Setting the density of MgGeN2 (R3m) by varying the biaxial strain in the (0001) plane

Which biaxial strain in the (0001) plane gives MgGeN2 (R3m) a density of 4.26 g/cm³, within 0.01 g/cm³? We address this with PET-OMat-S calculations in UPET. Calculations are available only at -0.75, 0, +0.75 and +1.5 %.

At 0 %, the first calculation yields 4.21 g/cm³.

The current result is too low. It is known that stretching a crystal usually lowers its density. This points to -0.75 %, which yields 4.26 g/cm³.

This is within the tolerance, so no further run is needed.